Matching a required density of states near the Fermi level across crystals of the CdI2 type

Which of the 10 crystals of the CdI2 type has a density of states near the Fermi level of 0.619 states/eV per atom, within 0.020 states/eV per atom? To answer this, candidates were calculated one after another with PBE in the unnamed code. The mean atomic mass of every candidate is known in advance and is given in the following table.

```
candidate,mean atomic mass (u)
PdTe2,120.54
Pd2Rh,105.25
In2F,82.88
PtBi2,204.35
Li2F,10.96
PtTe2,150.09
Ti2O,37.24
Ag2F,78.25
BaSi2,64.50
TaW2,182.88
```

For crystals of the CdI2 type, previous calculations indicate that those with a higher mean atomic mass mostly also have a higher density of states near the Fermi level, and the next candidate was chosen on this basis.

We began with Ag2F, for which the density of states near the Fermi level was calculated to be 0.127 states/eV per atom.

To raise the value, a candidate with a higher mean atomic mass was selected. PdTe2, with 120.54 u, gave 0.501 states/eV per atom.

A linear estimate based on the two latest results puts the target near a mean atomic mass of 133.88 u. The nearest remaining candidate is PtTe2, with 150.09 u, which yielded 0.410 states/eV per atom.

Against expectation, PtTe2 took the value further from the target. The mean atomic mass therefore does not determine the outcome on its own, and the search proceeded. With the result below the target, the search moved to TaW2, whose mean atomic mass is higher at 182.88 u, and obtained 0.448 states/eV per atom.

The result lies below the target. The next candidate, PtBi2, has a higher mean atomic mass (204.35 u) and gave 0.628 states/eV per atom.

This crystal thus satisfies the target of 0.619 states/eV per atom and concludes the search.